# The volume per atom of crystals that contain indium and a search for a chosen value

The question here was which of the 14 crystals that contain indium reaches a volume per atom of 12.9 Å³ to within 0.8 Å³. I used HSE06 in VASP and calculated the candidates one after the other. Before calculating anything, I listed the known mean atomic mass of every candidate.

```
candidate             mean atomic mass (u)
InAgTeSe (Cc)                        107.3
InB4Sb4P (I-4)                        67.6
InSb (zinc blende)                   118.3
Al3InAs4 (Pmm2)                       61.9
InO (I4/mmm)                          65.4
InAgO2 (P6_3/mmc)                     63.7
Li2ScInS4 (P222_1)                    37.7
InAlN2 (Pna2_1)                       42.5
Ga3InP4 (P-43m)                       56.0
In3AsP2 (I-4m2)                       80.2
In2Ag2Te3Se (C2)                     113.4
ScAlIn2N4 (Cmmm)                      44.7
ScInAg2S4 (P2/m)                      63.0
Na2InH4ClO4 (P4/nmm)                  22.0
```

My choice was guided by a trend in earlier results for crystals that contain indium: those with a higher mean atomic mass mostly also have a larger volume per atom.

1. The first candidate I calculated was Li2ScInS4, and its volume per atom came out as 22.9 Å³.
2. The value was too high. I therefore picked Na2InH4ClO4, with a lower mean atomic mass of 22.0 u, and got 13.5 Å³.

That meets the target of 12.9 Å³ within the tolerance, so this is the crystal I wanted, found after two runs.